The search covers 11 films that contain phosphorus and looks for a surface energy of 1.087 J/m², allowing 0.020 J/m². Candidates are calculated singly with MACE-MPA-0+D3(BJ), using MACE 0.3.16.

The table below lists the mean nearest-neighbour distance of each candidate, as known from earlier calculations.

| candidate | crystal structure | film | mean nearest-neighbour distance (Å) |
|---|---|---|---|
| Al4GaSb4P(11-20) | R3m | 8.5 Å | 2.55 |
| Bi4PClO4(010) | C2/m | 5.7 Å | 2.33 |
| Mg2Be4P3N(010) | Cm | 7.0 Å | 1.99 |
| In5As3P2(11-20) | R3m | 6.4 Å | 2.58 |
| AlGa4P5(100) | I-4m2 | 7.8 Å | 2.33 |
| InP(110) | zinc blende | 6.3 Å | 2.53 |
| AlP(110) | zinc blende | 7.7 Å | 2.32 |
| MgZnPI(11-20) | P3m1 | 4.3 Å | 2.38 |
| Cd2P3I(001) | C2/c | 11.1 Å | 2.48 |
| Al5GaAs4P2(010) | Cm | 18.0 Å | 2.38 |
| In5SbAs2P2(100) | I-4m2 | 4.3 Å | 2.58 |

The choice is guided by earlier results for films that contain phosphorus, where the surface energy is mostly lower when the mean nearest-neighbour distance is larger.

Beginning with MgZnPI(11-20), the workflow obtains a surface energy of 0.433 J/m². With the last result too low, Mg2Be4P3N(010) is chosen next for its smaller mean nearest-neighbour distance of 1.99 Å. Its calculation gives 1.111 J/m². Since the result lies above the target, a crystal with a larger mean nearest-neighbour distance is taken next: AlP(110), at 2.32 Å, which gives 1.088 J/m². This crystal is therefore the one the search was looking for, and the search ends after three runs.